### Searching crystals that contain tin for a target volume per atom

Among 11 crystals that contain tin, one with a volume per atom of 28.0 Å³ is sought, within 0.7 Å³. The candidates are calculated one by one with LDA in SIESTA.

The table below gives the known mean atomic mass of every candidate.

```
candidate   structure  mean atomic mass (u)
PtSnSb         Pmn2_1                145.18
Cu2ZnSnS4       I-42m                 54.93
VMoSn2O8         Imm2                 42.69
Si3Ge3Sn2          Pm                 67.45
GeSnTe2          R-3m                111.63
SnSiO4         I4_1md                 35.13
Si3Sn2C5          R3m                 38.17
CdSnAsP    I2_12_12_1                 84.25
Sn2PbO3        P4/nmm                 82.10
GeSn         wurtzite                 95.67
Mo3Sn           Pm-3n                101.64
```

The choice of candidate relies on earlier results for crystals that contain tin. In those results, the volume per atom is mostly larger where the mean atomic mass is higher.

First, Cu2ZnSnS4 is calculated. It gives 19.0 Å³.

The value is too low. The next crystal, GeSn, has a higher mean atomic mass of 95.67 u. The result is 28.3 Å³.

This matches the target of 28.0 Å³ within the tolerance. The search ends with this crystal.